The question is which of 8 crystals that contain magnesium has a band gap of 4.5 eV, within 0.2 eV. The band gap is calculated with r2SCAN in VASP 6.6.1, one candidate at a time. The mean atomic mass is already known for every candidate, as listed below.

```
candidate,structure,mean atomic mass (u)
MgS,Imm2,28.18
NaMgBr3,cubic perovskite,57.40
MgH2,rutile,8.77
MgTe,zinc blende,75.95
Cs4Mg3P4O16,P1,36.46
SrMg3O4,I4/mmm,28.07
MgTe,P6_3/mmc,75.95
Mg3ZnTe4,I4/mmm,81.09
```

Among crystals that contain magnesium, a higher mean atomic mass has mostly gone together with a smaller band gap in earlier results, and we can use that to pick candidates.

The first candidate is Mg3ZnTe4, and its band gap comes out at 0.0 eV. Too low. A lower mean atomic mass should help, so SrMg3O4 is next, with a mean atomic mass of 28.07 u, and it gives 3.4 eV. Drawing a straight line through the last two points, the target sits near a mean atomic mass of 10.92 u. The closest remaining crystal is MgH2, at 8.77 u, which gives 4.5 eV. So this crystal is the one, found after three runs.